### Finding the pressure at which CaTiO3 (cubic perovskite) reaches a target volume per atom

Question: at which pressure does the volume per atom of CaTiO3 (cubic perovskite) reach 10.94 Å³, within 0.04 Å³? Calculations with rigid-ion Morse in LAMMPS 22 Jul 2025 answer it. Runs are possible only at 0, 4, 8, 12 and 16 GPa.

Starting at 0 GPa, the calculation returns 11.39 Å³. The value so far is too high. Since pressure lowers the volume per atom, the next run uses 8 GPa. It gives 10.94 Å³. That is within the tolerance. The search ends after two runs.